The question is at which pressure the lattice parameter c of HfAlWC (P-6m2) reaches 13.827 Å, within 0.008 Å. I answered it with PET-OMat-S calculations in UPET. Runs are restricted to the following settings: 0, 2, 4 and 8 GPa.

At 0 GPa, the first calculation gives 13.865 Å. So far the value is too high. The next setting follows from the fact that pressure usually shortens the lattice parameters, which points to 4 GPa. Its result is 13.780 Å. From the last two runs, a linear estimate lands at about 1.8 GPa. At 2 GPa, the closest setting available, the result is 13.822 Å. That result is within the tolerance of the target, which ends the search.